# Finding a target change in volume per atom among bismuth-doped crystals

MACE-MPA-0 calculations in MACE 0.3.16 are used to find, among 9 bismuth-doped crystals, one with a change in volume per atom of 1.461 %. A result within 0.070 % counts as a match. Candidates are calculated one by one. The table lists the distance to the site's neighbours of each candidate, taken from earlier calculations.

```
candidate   crystal structure                      defect  mean distance to neighbours (Å)
TiPtGe           half-Heusler  Bi-doped, cell of 24 atoms                           2.6944
V6SnSb                   Pm-3  Bi-doped, cell of 32 atoms                           2.8191
HgSe              zinc blende  Bi-doped, cell of 32 atoms                           2.8557
Si3Ge3N8                   Pm  Bi-doped, cell of 28 atoms                           2.1232
Si6GeC5                    Cm  Bi-doped, cell of 48 atoms                           2.5118
GaN               zinc blende  Bi-doped, cell of 54 atoms                           2.2236
Ca2Au2Pb               P4/mbm  Bi-doped, cell of 30 atoms                           3.5456
CdSe              zinc blende  Bi-doped, cell of 32 atoms                           2.8941
Si2Ge3Sn2C                R3m  Bi-doped, cell of 32 atoms                           2.7006
```

Earlier data on bismuth-doped crystals link the distance to the site's neighbours to the change in volume per atom. A larger distance to the site's neighbours there mostly means a smaller change in volume per atom. This directs the search.

1. Bi-doped GaN is calculated first. It gives 2.350 %.
2. This is too high. A crystal with a larger distance to the site's neighbours is next: Bi-doped Si6GeC5, with 2.5118 Å. It gives 1.665 %.
3. A linear estimate from the last two results gives a distance to the site's neighbours of about 2.5976 Å. The closest remaining candidate is Bi-doped TiPtGe, at 2.6944 Å. The result is 2.362 %.
4. Bi-doped TiPtGe did not behave as the rule of thumb expects. Its result went further from the target. So the distance to the site's neighbours alone does not decide. Since the result lies above the target, the next candidate should have a larger distance to the site's neighbours. This is Bi-doped HgSe, with 2.8557 Å, and its calculation gives 1.456 %.

This crystal is the one sought. The search ends.